Which share of Rh replaced by Ni brings the volume per atom of Rh (fcc) to 12.606 Å³, within 0.200 Å³, can be answered with PBE calculations in VASP, and that is what was done here. The choice is restricted to 0, 25, 50, 75 and 100 %, since those are the only settings at which runs can be made.

The search begins at 0 %, which gives 14.039 Å³. The first run used the setting at the very end of the range, and its result was too high, so the search continued with the settings on the only side left, beginning with 25 %. It gave 13.445 Å³. A straight line through the last two runs reaches the target at about 60 %. The nearest available setting is 50 %, which gives 12.530 Å³. That is within the tolerance of the target, so the search stops here.